# The lattice parameter c of ZnSe3N (C2/m) as a function of pressure

We seek the pressure that brings the lattice parameter c of ZnSe3N (C2/m) to 6.5736 Å. The tolerance is 0.0200 Å. Calculations use PBE+D3(BJ) in VASP 6.6.1. Calculations are available only at 0, 1.5, 3 and 4.5 GPa.

At 4.5 GPa, the result is 6.4942 Å.
So far the value is too low. The next setting is 3 GPa, chosen because pressure usually shortens the lattice parameters. It gives 6.5707 Å.
The tolerance is met, and the search ends here.